The aim is to determine the biaxial strain in the (0001) plane for which InCuP2Se6 (P-31c) attains a density of 5.281 g/cm³, within a tolerance of 0.006 g/cm³. The calculations are carried out in SevenNet 0.13.0 with SevenNet-0+D3(BJ). Calculations are available only at the following settings: -0.75, 0, +0.75 and +1.5 %.

The initial setting is +1.5 %, and the corresponding result is 5.206 g/cm³. So far the result is too low. It is known that stretching a crystal usually lowers its density. The search therefore moves to +0.75 %, which yields 5.243 g/cm³. A linear estimate based on the last two results places the target near -0.02 %. The closest setting that can be used is 0 %, and it yields 5.282 g/cm³. The deviation from the target is within the tolerance, and the search stops here.